Search for the pressure that brings the lattice parameter b of Si3C2 (Imm2) to 2.7853 Å, within 0.0060 Å, using PET-MAD-S 1.6 calculations in UPET 0.3.1. Possible settings for the runs: 0, 5, 10, 15 and 20 GPa only.

Starting at 0 GPa gives 2.8542 Å. As the value is too high and pressure usually shortens the lattice parameters, the search moves to 5 GPa. This gives 2.8111 Å.

A straight line through the last two runs reaches the target at about 8.0 GPa. Nearest available setting is 10 GPa, which gives 2.7812 Å. Inside the tolerance, so search finished. Total: three runs.